To find a surface energy of 1.060 J/m² within 0.030 J/m² among 12 films that contain calcium, candidates are calculated one at a time with MACE-MPA-0 in MACE. Previously calculated mean nearest-neighbour distances of the candidates are given in the table below.

| candidate | crystal structure | film | mean nearest-neighbour distance (Å) |
|---|---|---|---|
| CaLaAlO4(100) | I4mm | 7.4 Å | 2.019 |
| CaEu(11-20) | WC type | 5.8 Å | 3.897 |
| CaCoNiAs2(100) | I-4m2 | 8.0 Å | 2.435 |
| BaCaZr2O6(100) | Imm2 | 8.9 Å | 2.136 |
| CaAlCuSb2(11-20) | P3m1 | 4.4 Å | 2.687 |
| CaSi(001) | Cmcm | 11.7 Å | 2.737 |
| CaSi2(11-20) | CdI2 type | 3.9 Å | 2.631 |
| CaSb2O6(11-20) | P-31m | 8.0 Å | 2.018 |
| CaAg(001) | Cmcm | 9.1 Å | 3.018 |
| CaNi2As2(100) | I4/mmm | 8.2 Å | 2.465 |
| SrCaTi2O6(100) | I-42m | 5.4 Å | 1.964 |
| BaSrCa2Sb2O(100) | I4mm | 7.2 Å | 2.772 |

Among films that contain calcium, a larger mean nearest-neighbour distance has mostly gone with a lower surface energy in earlier results. The choice is guided by this.

The first candidate, CaSi2(11-20), gives 0.768 J/m². This is too low, so a crystal with a smaller mean nearest-neighbour distance follows: CaLaAlO4(100) (2.019 Å), which gives 1.171 J/m². Linearly, the last two results point to a mean nearest-neighbour distance of about 2.188 Å. Among the remaining candidates, BaCaZr2O6(100) (2.136 Å) is closest. It gives 1.042 J/m². This crystal matches the target of 1.060 J/m² within tolerance and is the one sought, found after three runs.